Among 12 point defects in crystals that contain nitrogen, one with a change in volume per atom of 18.66 % (tolerance 0.20 %) is sought. The change in volume per atom is calculated candidate by candidate using r2SCAN in VASP 6.6.1. The candidates and their distance to the site's neighbours, taken from earlier calculations, are shown below.

<table>
<tr><th>candidate</th><th>crystal structure</th><th>defect</th><th>mean distance to neighbours (Å)</th></tr>
<tr><td>ScInN2</td><td>P2/m</td><td>16.7% Se</td><td>2.74</td></tr>
<tr><td>ZrN</td><td>rock salt</td><td>C-doped, cell of 32 atoms</td><td>2.28</td></tr>
<tr><td>Ti2CN</td><td>R-3m</td><td>P-doped, cell of 28 atoms</td><td>2.32</td></tr>
<tr><td>W4MoN5</td><td>P-6m2</td><td>Ta-doped, cell of 40 atoms</td><td>2.20</td></tr>
<tr><td>YSc2N3</td><td>C2/c</td><td>16.7% C</td><td>2.37</td></tr>
<tr><td>Hf2NbCN2</td><td>P3m1</td><td>Zr-doped, cell of 24 atoms</td><td>2.27</td></tr>
<tr><td>MgSiN2</td><td>R-3m</td><td>Li-doped, cell of 28 atoms</td><td>2.16</td></tr>
<tr><td>TiSiN2O</td><td>P2_1</td><td>16.7% Sc</td><td>2.05</td></tr>
<tr><td>CaCN2</td><td>R-3m</td><td>Ga-doped, cell of 32 atoms</td><td>1.72</td></tr>
<tr><td>TaN</td><td>WC type</td><td>Se-doped, cell of 36 atoms</td><td>2.39</td></tr>
<tr><td>B6P5N</td><td>Cm</td><td>20% S</td><td>2.02</td></tr>
<tr><td>ZrHf5N6</td><td>P-6m2</td><td>5.56% B</td><td>2.29</td></tr>
</table>

The choice is guided by earlier results for point defects in crystals that contain nitrogen: in these, the change in volume per atom is mostly larger where the distance to the site's neighbours is larger.

Starting with C-doped ZrN, the result is 0.51 %. This is too low, so a crystal with a larger distance to the site's neighbours is tried next: ScInN2 with 16.7% Se, whose distance to the site's neighbours is 2.74 Å. It gives 18.80 %. This crystal is therefore the one that was looked for, and no further candidates need checking.